A search for a wanted formation energy among crystals that contain tin

The question is which of 10 crystals that contain tin has a formation energy of -0.3558 eV/atom, within 0.0600 eV/atom. The formation energy is calculated for one candidate at a time, with r2SCAN+rVV10 in the unnamed code. The following table lists the volume per atom of the candidates. Each value is taken from earlier calculations.

| candidate | structure | volume per atom (Å³) |
|---|---|---|
| CaSn2PbO6 | P4/mmm | 13.135 |
| GeSnPb6Se8 | Cm | 30.526 |
| Cu4SiGeSn2O12 | R3 | 9.937 |
| BaSn2PbO6 | P4/mmm | 13.693 |
| SnPbSe2 | R-3m | 27.871 |
| Sn3TeSeS | P3m1 | 27.654 |
| Sn4TeSeS2 | Pm | 27.459 |
| MoSnSeS3 | Pm | 21.961 |
| ZnSnSeS | Pmc2_1 | 26.974 |
| Ni5Cu4Pd3Sn4 | Pmmm | 13.747 |

For crystals that contain tin, earlier results link volume per atom and formation energy. When the volume per atom is larger, the formation energy is mostly higher as well. This guides the search.

Sn4TeSeS2 is the first candidate. It gives a formation energy of -0.4524 eV/atom.

This is below the target. A larger volume per atom should help. SnPbSe2 has a volume per atom of 27.871 Å³, and its result is -0.5530 eV/atom.

Against the rule of thumb, SnPbSe2 moved the value away from the target. The volume per atom is therefore not the only thing that matters. The search proceeds. Since the result is too low, the next candidate has a larger volume per atom. It is GeSnPb6Se8, whose volume per atom is 30.526 Å³. The calculation gives -0.4070 eV/atom.

The search is complete. GeSnPb6Se8 reaches -0.4070 eV/atom, within the tolerance.